For Mg2Ge (antifluorite), we seek the pressure at which the elastic constant C11 comes to 129.81 GPa within 1.00 GPa, using PBE calculations in VASP. Calculations are available only at 0, 1.5, 3 and 4.5 GPa, so the answer must be chosen from these settings.

At 1.5 GPa, the starting point, the result is 117.06 GPa. With the value below the target and no slope available from one run, a second run is made at 3 GPa, giving 125.82 GPa. The change was in the right direction yet fell short, and 4.5 GPa is tried next, with 132.49 GPa as the result. Neither 3 GPa nor 4.5 GPa reaches 129.81 GPa within the tolerance, although their results enclose it and the two settings are neighbours. The better of them is 4.5 GPa, giving 132.49 GPa. A straight line between their results meets the target at about 3.9 GPa.